**Screening of crystals of three elements for a chosen transverse speed of sound**

We seek, among 9 crystals of three elements, a crystal whose transverse speed of sound equals 3.283 km/s to within 0.060 km/s. Each candidate is computed in turn with PBEsol in the unnamed code.

The table below lists the known mean atomic mass of every candidate.

```
candidate,structure,mean atomic mass (u)
GaIn3As4,Amm2,89
LaRuC,P4/nmm,84
Cd3SeS2,P-3m1,80
Al2AsP,Pm,40
HfTaN,P4/nmm,124
Al4Co3Ni,Im-3m,43
Al2PtRh,C2/m,88
TiAl2Rh,P3m1,51
ZnCr2O4,I4_1/amd,33
```

Among crystals of three elements, a higher mean atomic mass has mostly gone with a lower transverse speed of sound in earlier results. The choice of candidates follows this trend.

We begin with GaIn3As4, obtaining 2.275 km/s. A lower mean atomic mass is needed, and Al4Co3Ni (43 u) is calculated next, returning 3.717 km/s. Next comes TiAl2Rh, whose mean atomic mass of 51 u is closest to the linear estimate of 57 u. Its result is 3.263 km/s. This identifies the crystal sought, which concludes the search.